Tuning of NbCoCu (Imma) toward a target maximum atomic spin moment by means of the biaxial strain in the (001) plane

The biaxial strain in the (001) plane at which the maximum atomic spin moment of NbCoCu (Imma) reaches 0.234 μB, within 0.002 μB, is determined from calculations with PBEsol in VASP. The settings accessible to the calculations are restricted to -1.6, -0.8, 0, +0.8 and +1.6 %.

The search is started at 0 %, which yields 0.199 μB. This value is too low. Since a single run does not show in which direction the setting must be changed, a second calculation is performed at +1.6 %, which gives 0.239 μB.

As the results at 0 % and +1.6 % lie on opposite sides of the target, +0.8 % is tried next, yielding 0.234 μB. This result meets the target within the tolerance. The search was accordingly concluded, three runs having been made in all.